The share of Ru replaced by Fe at which the distance to the site's neighbours of CoNiRu2 (Pmmm) equals 2.543 Å within 0.001 Å is sought. Calculations are carried out with PBEsol in the unnamed plane-wave code. Calculations can be performed only at 0, 6.25, 12.5 and 25 %.

At 25 %, a value of 2.532 Å is obtained in the first run. With the first run made at a limit of the range and its value too low, settings on only one side are left for consideration. 12.5 % is selected next. The result is 2.541 Å. To continue the change that moved the value toward the target, the next run is placed at 0 %. The result is 2.561 Å. The target lies between the results at 0 % and 12.5 %, so the next run is made at 6.25 %, between these two settings. It gives 2.543 Å. The search therefore ends, the target of 2.543 Å having been reached within the tolerance after four runs.